We seek, among 11 crystals that contain tellurium, a crystal whose mean nearest-neighbour distance is 2.5952 Å, to within 0.0100 Å. Candidates are calculated one after another with MACE-MPA-0 in MACE 0.3.16.

The following table gives the known mean atomic mass of each candidate.

| candidate | structure | mean atomic mass (u) |
|---|---|---|
| HgSnPb2Te4 | P2/m | 155.5 |
| Mg2AlCuTe4 | I-42m | 81.2 |
| Cu2SiTe3 | Imm2 | 89.7 |
| Pd2TeS3 | P2_1 | 72.8 |
| Rh3Te4 | C2/m | 117.0 |
| Cr3Te | Fm-3m | 70.9 |
| Hf2TeS3 | Ima2 | 96.8 |
| InSbTe3 | Cc | 123.9 |
| Ge2BiSbTe2Se3 | Cm | 107.6 |
| GaInTeSe | C2 | 97.8 |
| Mg2ZnCdTe4 | Pm | 92.1 |

Among crystals that contain tellurium, a higher mean atomic mass has mostly gone with a larger mean nearest-neighbour distance in earlier results. The search uses this to choose among the candidates.

Starting with Mg2ZnCdTe4, we obtain 2.7660 Å. Since the value is too high, the next candidate should have a lower mean atomic mass. For Cr3Te (70.9 u), the result is 2.6010 Å. This meets the target of 2.5952 Å within the tolerance. The crystal sought has been found after two runs.